**A search among crystals of three elements for a target effective electron mass**

Which of 12 crystals of three elements has an effective electron mass of 0.24 mₑ, within a tolerance of 0.02 mₑ? To answer this, the effective electron mass of individual candidates is calculated in turn with r2SCAN in the unnamed code.

The following table lists the minimum direct gap of the candidates, taken from earlier calculations.

```
candidate	minimum direct gap (eV)
SrMgO2 (P4/mmm)	2.7
Y2Zr2O7 (Fd-3m)	3.4
SrZrO3 (P6_3/mmc)	3.9
LuYO3 (R-3c)	3.7
Ge3Se4O2 (P1)	1.9
Ag2SiSe3 (Cmc2_1)	1.2
Ge2Sn3O10 (Cmmm)	1.8
ZrTiO4 (Pmmn)	2.7
Si3GeO8 (P-4m2)	5.6
Lu2Ge2O5 (P-3m1)	1.1
MgZn2P2 (P-3m1)	1.7
Al7Sb6As (R3m)	0.8
```

Among crystals of three elements, a larger minimum direct gap has generally been found to accompany a larger effective electron mass in earlier results. The selection of candidates is guided accordingly.

For SrZrO3, the first crystal considered, the effective electron mass comes out as 0.66 mₑ. Since the result exceeds the target, the next candidate is chosen with a smaller minimum direct gap. This is MgZn2P2, with a minimum direct gap of 1.7 eV, and its calculation yields 0.23 mₑ. With this result, the crystal sought has been found, the target of 0.24 mₑ having been met after two runs.